The question was which of 9 crystals of space group I-42m would give a band gap of 1.368 eV, with a tolerance of 0.100 eV. Candidates were calculated one after the other with HSE06 in VASP 6.6.1. Structural relaxation had been carried out earlier with r2SCAN, and the relaxed structures were used as given.

The known mean atomic mass of each candidate is given below.

```
candidate   mean atomic mass (u)
BaSrZr2O6                  50.34
MgCu2GeSe4                 67.49
Mg2GaCuTe4                 86.53
Li2MgGeSe4                 53.34
BeCdPb2As4                104.44
AlGaCu2S4                  44.00
MgAg2GeSe4                 78.57
GaCuHg2S4                  82.84
MgAu2GeSe4                100.84
```

Earlier results for crystals of space group I-42m showed that those with a higher mean atomic mass mostly had a smaller band gap, and this guided the choice of candidates.

The calculation for the first candidate, Li2MgGeSe4, gave 2.748 eV. With the result too high, we chose MgAg2GeSe4, whose mean atomic mass of 78.57 u was higher. Its calculation gave 1.176 eV. The result was below the target, and we moved to a lower mean atomic mass with MgCu2GeSe4 (67.49 u), which gave 1.225 eV. At this point the search was ended. The results gathered over three runs and the rule behind the search indicated a mean atomic mass between 53.34 u and 67.49 u for the wanted crystal, but no candidate that had not yet been tried lay there. The closest value recorded was 1.225 eV, found for MgCu2GeSe4.